We want to find, among 14 crystals of space group R3 that contain oxygen, one with a volume per atom of 10.0 Å³ (within 0.1 Å³). Each candidate is calculated in turn using PBEsol in VASP.

The table below lists the mean atomic mass of each candidate, which is known in advance.

```
candidate    mean atomic mass (u)
MgTi2NiO6                      27
Nb2VMoO6                       43
Li2ZrTeO6                      33
Al4GaIn3O12                    36
NiCuSn2O6                      46
Li7NbO6                        17
Sc3In3WO12                     45
V2CuHO6                        26
Mg2HfSnO6                      44
Al3Ga3WO12                     35
Zn3TeO6                        42
Na2TiWO6                       37
ScTiGa2O6                      33
InCuSn2O6                      51
```

Earlier results show that, for crystals of space group R3 that contain oxygen, those with a higher mean atomic mass mostly have a larger volume per atom. The choice of candidates follows this. I started with Zn3TeO6, whose volume per atom comes out as 10.8 Å³. Since the result is too high, I moved to a crystal with a lower mean atomic mass, namely Al3Ga3WO12 (35 u), which gives 9.6 Å³. The linear estimate from the last two results is a mean atomic mass of roughly 37 u. Na2TiWO6, with 37 u, is the closest of those left, and its result is 11.2 Å³. The value is above the target. A crystal with a lower mean atomic mass is needed, so I took Al4GaIn3O12 (mean atomic mass of 36 u), and it gives 10.0 Å³. That is within tolerance, so this crystal is the answer to the search.